**Finding the pressure that gives Zr2Pb4Sb2O13 (Imm2) a target mean nearest-neighbour distance**

This page tracks a search for the pressure that brings the mean nearest-neighbour distance of Zr2Pb4Sb2O13 (Imm2) to 2.0681 Å within 0.0010 Å, with each run done in VASP 6.6.1 at the r2SCAN level. Because runs can only be done at 0, 3, 6 and 9 GPa, the question has to be settled at one of these settings.

Starting from 0 GPa, the result is 2.0765 Å. Our current value is too high. Physics points the way here: pressure usually brings the atoms closer together. Following that, we moved to 3 GPa and obtained 2.0683 Å. The result is within the tolerance, which completes the search after two runs.